### Screening of crystals with the half-Heusler structure by shear modulus

To find which of 14 crystals with the half-Heusler structure has a shear modulus of 48 GPa within 2 GPa, calculations with PBE in Quantum ESPRESSO were carried out candidate by candidate. For each candidate, the mean nearest-neighbour distance is known from previous calculations and is shown in the table below.

```
candidate  mean nearest-neighbour distance (Å)
LaOF                                     2.499
ZrCoP                                    2.467
VFeSb                                    2.509
NaBeAs                                   2.536
LiZnN                                    2.129
YPdBi                                    2.913
CuPtSb                                   2.663
VNiSi                                    2.374
TiNiGe                                   2.454
YNiBi                                    2.810
HfPtGe                                   2.678
LiZnAs                                   2.583
ZrNiGe                                   2.551
ScAuSn                                   2.819
```

The selection was guided by earlier results for crystals with the half-Heusler structure, in which a larger mean nearest-neighbour distance is mostly accompanied by a lower shear modulus.

A value of 73 GPa was obtained for the first candidate, VNiSi. The target having been exceeded, LiZnAs was chosen for its larger mean nearest-neighbour distance of 2.583 Å. Its calculation gave 41 GPa. A straight line through the last two results indicates a mean nearest-neighbour distance near 2.537 Å. Among those left, NaBeAs (2.536 Å) is nearest and gave 23 GPa. The calculation for NaBeAs contradicted the rule of thumb by moving away from the target. Other factors besides the mean nearest-neighbour distance are therefore involved, and the search was continued. As the value fell short of the target, TiNiGe, whose mean nearest-neighbour distance is smaller at 2.454 Å, was calculated next and gave 83 GPa. A straight line through the last two results places the target at a mean nearest-neighbour distance of about 2.502 Å. Of the remaining candidates, LaOF comes nearest (2.499 Å), and it gave 47 GPa. With this, the sought crystal was found after five runs in total.